Search over pressure for the minimum direct gap of In2Ge2O7 (C2/m)

Target: a minimum direct gap of 1.99 eV for In2Ge2O7 (C2/m), within 0.03 eV. Setting varied: pressure. Method: PBE+D3 in VASP. The structures used here come from an earlier relaxation with PBE. Values are available at 0, 3, 6 and 12 GPa. Other settings have no entries.

Run 1 is at 12 GPa. The result is 2.33 eV.

The first result, from an end setting, was too high. Settings on one side are all that is left. We try 3 GPa next. The result is 1.92 eV.

Since the target lies between the runs at 3 GPa and 12 GPa, we try 6 GPa. The result is 2.08 eV.

There is no setting within the tolerance. The target, 1.99 eV, lies between the results for 3 GPa and 6 GPa. No other setting falls between these two. Of the two, 3 GPa is closer, with 1.92 eV. A linear estimate for the target is about 4.3 GPa.